The aim here is to find, among 14 crystals that contain zinc, one with a cohesive energy of 4.2 eV/atom to within 0.1 eV/atom. Each candidate is calculated in turn using AFQMC in the unnamed plane-wave code. All calculations start from structures that had already been relaxed with r2SCAN. We already know the mean atomic mass of each candidate, collected in the table below.

```
candidate           mean atomic mass (u)
HgZnTe2 (P-4m2)                   130.29
CaZnO2 (P-4m2)                     34.36
ZnBeSe2 (R3m)                      58.08
ZnCdSeS (Pmm2)                     72.21
ZnGeO3 (R3c)                       37.20
ZnCN2 (R-3m)                       26.35
ZnTe (zinc blende)                 96.49
SrZn2O3 (Immm)                     44.40
ZnBeTe2 (R3m)                      82.40
ZnAlPSe (R3m)                      50.58
ZnSiO3 (R3c)                       28.29
ZnCdO2 (P-4m2)                     52.45
ZnCdTeSe (Pmm2)                    96.09
ZnAlSbSe (R3m)                     73.27
```

Looking at earlier results for crystals that contain zinc, a higher mean atomic mass usually comes with a lower cohesive energy. The search makes use of this.

We begin with ZnGeO3, whose cohesive energy comes out as 4.5 eV/atom. The last result is too high, which points to a crystal with a higher mean atomic mass. For SrZn2O3, with 44.40 u, we get 4.2 eV/atom. The result of 4.2 eV/atom for SrZn2O3 is close enough to 4.2 eV/atom, so we stop here after two runs.